### Share of In replaced by Ga as a handle on the volume per atom of In8SbAsP6 (Cm)

Task: find the share of In replaced by Ga at which the volume per atom of In8SbAsP6 (Cm) reaches 27.827 Å³, within 0.300 Å³. Each trial is a PBE calculation in VASP. For this exercise, the available settings are limited to 0, 25, 62.5, 75 and 100 %.

At 75 %, the first run gives 23.627 Å³. With the result below the target and only one run done, the direction is unclear. A run at 100 % gives 22.211 Å³. From a linear estimate based on the last two runs, the target lies near 1 %. The closest setting we can use is 0 %, giving 27.974 Å³. This result lies within the tolerance, and the search ends here.